Which biaxial strain in the (001) plane gives CaO (rock salt) the wanted volume per atom

For CaO (rock salt), the biaxial strain in the (001) plane that gives a volume per atom of 14.3 Å³, within 0.1 Å³, is sought here with rigid-ion Morse in LAMMPS 22 Jul 2025. The accessible settings are limited to 0, +1, +2 and +3 %, and no intermediate values can be run.

Starting at 0 %, the result is 13.6 Å³. Because stretching a crystal usually gives it more volume, a value that is too low indicates which side to search next. The choice is +2 %, giving 14.1 Å³.

From a linear estimate through the last two runs, the target lies near +2.8 %. The run at +3 %, the closest available, gives 14.3 Å³. This is within the tolerance of the target, and the search ends.